The aim is to find the shear strain between [1-100] and [0001] at which Mn3FeSi4 (R3) has a maximum atomic spin moment of 0.90 μB, within 0.01 μB. Each run is a PBEsol calculation in VASP. The search is limited to the settings 0, +1.5, +3 and +4.5 %, since runs are possible there and nowhere else.

The search starts at 0 %. The result is 0.80 μB. The first run used a setting at one end of the range, and its result was too low. Only settings on one side of it remain. The next run uses +1.5 % and gives 0.84 μB. The last step went the right way but not far enough. The next run, further on at +4.5 %, gives 0.90 μB. This is within the tolerance. The search is complete.